A screen of crystals that contain sulfur by mean nearest-neighbour distance

This part of the data set asks which of 14 crystals that contain sulfur has a mean nearest-neighbour distance of 2.1450 Å, within 0.0300 Å. The mean nearest-neighbour distance is calculated for one candidate at a time with PET-MAD-S 1.6 in UPET. The following table shows the mean atomic mass of all candidates, known in advance.

<table>
<tr><th>candidate</th><th>mean atomic mass (u)</th></tr>
<tr><td>Cu3SbS4 (I-42m)</td><td>55.08</td></tr>
<tr><td>CdPb3S4 (R-3m)</td><td>107.78</td></tr>
<tr><td>Sn4Se5S3 (Cm)</td><td>80.49</td></tr>
<tr><td>CuAg3Sb4S8 (Pm)</td><td>70.67</td></tr>
<tr><td>Mg2ZnCdS4 (Pm)</td><td>44.33</td></tr>
<tr><td>Cd3Hg2Se2S3 (R3m)</td><td>99.25</td></tr>
<tr><td>Zn5CdTe5S (P3m1)</td><td>92.45</td></tr>
<tr><td>Be6TeS5 (Cm)</td><td>28.50</td></tr>
<tr><td>PdPbS2 (Imma)</td><td>94.44</td></tr>
<tr><td>CaLa2S4 (I-42d)</td><td>63.73</td></tr>
<tr><td>Mg2Pb3SeS4 (Imm2)</td><td>87.74</td></tr>
<tr><td>AlAuSeS (I2_12_12_1)</td><td>83.75</td></tr>
<tr><td>BeAg2GeS4 (I-42m)</td><td>53.20</td></tr>
<tr><td>MgSO4 (I-4)</td><td>20.06</td></tr>
</table>

The choice of candidates is guided by earlier results for crystals that contain sulfur. In these, a higher mean atomic mass has mostly come with a larger mean nearest-neighbour distance.

The search starts with Sn4Se5S3, whose mean nearest-neighbour distance turns out to be 2.6442 Å. The last result is too high, so a crystal with a lower mean atomic mass is next: Mg2ZnCdS4, whose mean atomic mass is 44.33 u. It gives 2.4034 Å. Too high, so the next choice is MgSO4, whose mean atomic mass is lower (20.06 u). The result is 1.5506 Å. By a linear estimate from the last two results, the target corresponds to a mean atomic mass near 36.98 u. The closest remaining candidate is Be6TeS5 (28.50 u), which yields 2.1277 Å. This crystal meets the target of 2.1450 Å, which ends the search.